Target: a defect formation energy of 4.517 eV, within 0.200 eV, among 13 gallium vacancies. Calculations are PBE in VASP, one candidate per run. Listing the outward shift of the neighbours of each candidate, taken from calculations done before:

```
candidate,crystal structure,defect,mean outward shift of neighbours (Å)
Ga4SbAs2P,Pm,"Ga vacancy (next to 3 As and 1 Sb), −2.4% biaxial strain in the (001) plane, cell of 31 atoms",-0.376
Ga4AsPN2,P3m1,"Ga vacancy (next to 3 N), cell of 31 atoms",0.233
GaP,I-4m2,"Ga vacancy, +1.2% biaxial strain in the (001) plane, cell of 31 atoms",-0.066
AlGa3AsP3,R3m,"Ga vacancy (site 3 of 3), cell of 31 atoms",-0.042
Ga3InO6,Cm,"Ga vacancy (site 3 of 3), cell of 29 atoms",0.130
GaIn3Sb2As2,R3m,"Ga vacancy, cell of 31 atoms",-0.256
AlGaIn2P4,Pmm2,"Ga vacancy, cell of 31 atoms",-0.061
Ga6SbAs2P3,P3m1,"Ga vacancy (next to 1 As and 3 P), cell of 35 atoms",-0.145
Al2Ga2BP5,R3m,"Ga vacancy (site 1 of 2), cell of 29 atoms",-0.241
LaGa2BiO6,R3,"Ga vacancy (site 2 of 2), cell of 29 atoms",0.199
GaAlN2,R-3m,"Ga vacancy, cell of 27 atoms",0.117
GaAlP2,P-4m2,"Ga vacancy (site 2 of 2), cell of 23 atoms",-0.014
AlGa4As5,R3m,"Ga vacancy (site 1 of 4), cell of 29 atoms",-0.233
```

Among gallium vacancies, a larger outward shift of the neighbours has mostly gone with a higher defect formation energy in earlier results, so I let that guide the choice.

For the Ga vacancy in Ga4SbAs2P, the first candidate, the result is 2.339 eV.

The result is below the target, so I picked the Ga vacancy in Ga6SbAs2P3, with a larger outward shift of the neighbours of −0.145 Å. Result: 3.217 eV.

The last two results point, along a straight line, to an outward shift of the neighbours near 0.197 Å. I ran the Ga vacancy in LaGa2BiO6, whose outward shift of the neighbours is 0.199 Å, and got 6.505 eV.

A straight line through the last two results puts the target at an outward shift of the neighbours of about −0.009 Å. Among those left, the Ga vacancy in GaAlP2 comes nearest (−0.014 Å), and it gives 4.415 eV.

Close enough to 4.517 eV. This is the one.